Screening Debye temperatures of crystals that contain cobalt

Search among 12 crystals that contain cobalt for one with a Debye temperature of 503.50 K, with a tolerance of 10.00 K. The Debye temperature of each candidate is calculated in turn, with PBEsol in the unnamed code.

The mean atomic mass of each candidate is already known and is listed below.

| candidate | mean atomic mass (u) |
|---|---|
| CaCoNiSn2 (I-4m2) | 79.02 |
| In2CoCu (Heusler) | 88.03 |
| CoCuSn2 (P-3m1) | 89.97 |
| CoNiPt4 (P4/mmm) | 149.66 |
| CoCuRhMo (I-4m2) | 80.33 |
| InFeCo2 (Heusler) | 72.13 |
| CoRuSi2 (P4/mmm) | 54.04 |
| Li3InCo2O6 (C2/m) | 29.12 |
| CaCo2O6 (P-31m) | 28.22 |
| Co2SeS (P-6m2) | 57.22 |
| CoW (R-3m) | 121.39 |
| CoNiSn2 (P4/mmm) | 88.76 |

For crystals that contain cobalt, past results show a higher mean atomic mass usually together with a lower Debye temperature. Candidates are picked accordingly. The search starts with InFeCo2, whose Debye temperature comes out at 389.62 K. Below target, so the next pick is Li3InCo2O6, whose mean atomic mass, 29.12 u, is lower. Result: 520.58 K. The result lies above the target, so the search moves to a higher mean atomic mass. CoRuSi2, at 54.04 u, gives 500.25 K. This is the crystal we were looking for, so the search stops here.